This workflow looks for the biaxial strain in the (100) plane that brings the minimum direct gap of CdPb3Te4 (Imma) to 1.016 eV, allowing a deviation of 0.007 eV, and answers the question with r2SCAN calculations in VASP. No runs can be made between the listed settings, which are -2.4, -1.6, -0.8 and 0 %.

Starting at -1.6 %, the workflow obtains 0.970 eV. Because the result is too low and one run cannot tell which way to go, 0 % is tried as a second setting, giving 1.057 eV. From the last two points, a linear estimate places the target at roughly -0.75 %. The run at -0.8 %, the closest setting on offer, returns 1.013 eV. The result is within the tolerance, so the workflow accepts it and stops the search.